Here the task is to find the biaxial strain in the (0001) plane that brings the band gap of NaLiS2 (P6_3/mmc) to 0.944 eV, with a tolerance of 0.009 eV. The runs are done with PBE in CP2K. Keep in mind that the only settings I am able to compute are 0, +0.75, +1.5 and +2.25 %.

The first run, at 0 %, gives 0.868 eV. Since the first run sat at the edge of the range and fell short, I can only move in one direction. I take +1.5 % and obtain 0.960 eV. With the target somewhere between the results at 0 % and +1.5 %, I choose +0.75 % next. There I get 0.915 eV. I end the search without a match. Settings +0.75 % and +1.5 % bracket 0.944 eV, yet both miss it by more than the tolerance. I report +1.5 %, the closer one, with 0.960 eV, and note that linear interpolation puts the target near +1.23 %.